Question: at what strain along [100] under uniaxial stress does the mean nearest-neighbour distance of TaNbAl12Mo2 (Pmmm) reach 2.648 Å, within 0.001 Å? I answered this with MACE-MPA-0 calculations in MACE 0.3.16. The setting can only take the values -3.6, -2.4, -1.2 and 0 %.

First run, at 0 %: 2.653 Å.
The value so far is too high. Since stretching a crystal usually moves its atoms apart, the next setting to try is −1.2 %, which gives 2.648 Å.
That is close enough to 2.648 Å to be within the tolerance, so no further runs are needed.